I searched for the biaxial strain in the (111) plane at which the electronic permittivity of SrTe (rock salt) is 5.62, give or take 0.01, using r2SCAN in the unnamed code. Relaxation of the structures was done earlier, with PBEsol. Runs are possible at -3.6, -2.4, -1.2 and 0 % and at no setting in between.

Starting at 0 %, the calculation gave 5.45. After the first result came back too low at an end of the range, the search could only go one way. -2.4 % was next in line and returned 5.55. The last two runs, joined by a straight line, point to roughly -4.1 %. I used -3.6 %, the closest available, and it gave 5.62. With that, the target of 5.62 is met within the tolerance, and the search is done.